Finding the strain along [100] under uniaxial stress that gives KInSeO (Pmm2) a chosen density

Let's find the strain along [100] under uniaxial stress at which the density of KInSeO (Pmm2) hits 4.100 g/cm³, within 0.006 g/cm³. We use VASP 6.6.1 with PBEsol for each run. The list of possible settings is short: -2.4, -1.2, 0, +1.2 and +2.4 %. Nothing outside that list can be run.

First we try 0 %. The result is 4.044 g/cm³. The value so far is too low. We know that stretching a crystal usually lowers its density, so the next setting should be on the side this points to. That is -1.2 %, and it gives 4.072 g/cm³. Putting a straight line through the last two results puts the target at roughly -2.4 %. The closest setting is -2.4 %, and there we get 4.100 g/cm³. This result is close enough to the target of 4.100 g/cm³, which ends the search.